The question is at which share of Cu replaced by Ag the lattice parameter a of CuI (zinc blende) reaches 6.374 Å, within 0.030 Å. I answered it with PBEsol calculations in VASP. We can only run the calculations at 0, 25, 75 and 100 %.

At 100 %, the first run gives 6.448 Å. With the first run at the limit of the range giving a value that was too high, every remaining setting lies on one side of it. Next in line was 75 %, which gave 6.318 Å. There is no setting that meets 6.374 Å within the tolerance. The results for the neighbouring settings 75 % and 100 % lie on either side of it, and neither is close enough. 75 % is the closer one, at 6.318 Å. Joining the two results with a straight line gives about 86 % for the target.